# Searching among crystals that contain beryllium for a given effective hole mass

The task is to find, among 12 crystals that contain beryllium, a crystal whose effective hole mass is 0.482 mₑ, with a tolerance of 0.010 mₑ. Each candidate is calculated in turn using LDA in GPAW. The calculations use structures that had previously been relaxed with PBEsol.

The table below lists the minimum direct gap of each candidate, taken from earlier calculations.

```
candidate     structure  minimum direct gap (eV)
Zn2Be2SeS3         P3m1                    2.775
MgBeCd2Se4         Pmm2                    1.263
ZnBeS2             P3m1                    3.072
BeCdSeS            P3m1                    0.865
BeCd2PbSe4         Pmm2                    1.004
ZnBeCd2Se4         Pmm2                    0.958
ZnBeS2            P-4m2                    3.182
Be3CdF8            C2/m                    5.101
LiBeP            P4/nmm                    1.689
BeSe        zinc blende                    4.185
ZnBeHgTe3          P3m1                    0.409
Zn3BeS4            P3m1                    2.474
```

Earlier results for crystals that contain beryllium show that those with a larger minimum direct gap mostly have a larger effective hole mass. This guides the choice of the next candidate.

First, ZnBeCd2Se4 is calculated, giving 0.213 mₑ.

Since the value falls short of the target, the next candidate should have a larger minimum direct gap. This is LiBeP, at 1.689 eV, which yields 0.354 mₑ.

From the last two results, a straight line suggests a minimum direct gap of about 2.353 eV. The remaining candidate closest to this is Zn3BeS4 (2.474 eV), giving 0.475 mₑ.

This crystal meets the requirement, and the search is complete.